Which of 9 films that contain cobalt has a density of states near the Fermi level of 0.949 states/eV per atom, to within 0.030 states/eV per atom? We calculate the density of states near the Fermi level with PBEsol in VASP, one candidate at a time.

The mean nearest-neighbour distance of each candidate is known from earlier calculations and is listed below.

```
candidate,crystal structure,film,mean nearest-neighbour distance (Å)
CoNiCu(0001),–,"12 Å, Cu at the surface",2.43
Fe2CoNi(100),Pmma,3.5 Å,2.39
Al2CoNi(010),Pmc2_1,4.9 Å,2.32
CoCuSiGe(010),Pmc2_1,11.5 Å,2.31
CoRuSi2(001),–,"9 Å, Ru at the surface",2.33
CoRh2Si2(0001),–,"10 Å, Co at the surface",2.35
CoCu(100),P4/nmm,3.6 Å,2.36
CoW2(110),–,"13 Å, Co at the surface",2.52
CoNiSi4(100),C2/m,18.5 Å,2.28
```

Earlier results for films that contain cobalt show that those with a larger mean nearest-neighbour distance mostly have a higher density of states near the Fermi level. This guides the choice of the next candidate.

Our first choice is CoCuSiGe(010). Its density of states near the Fermi level is 0.541 states/eV per atom.

The value is below the target, so we turn to a crystal with a larger mean nearest-neighbour distance. For Fe2CoNi(100), at 2.39 Å, the result is 1.434 states/eV per atom.

The linear estimate from the last two results places the target near a mean nearest-neighbour distance of 2.35 Å. The closest remaining candidate is CoRh2Si2(0001), at 2.35 Å, which yields 0.769 states/eV per atom.

Fitting a straight line to the last two results gives a mean nearest-neighbour distance of about 2.36 Å for the target. The best match left is CoCu(100), with 2.36 Å, and it gives 0.934 states/eV per atom.

The result for CoCu(100), 0.934 states/eV per atom, lies within the tolerance, so we stop here.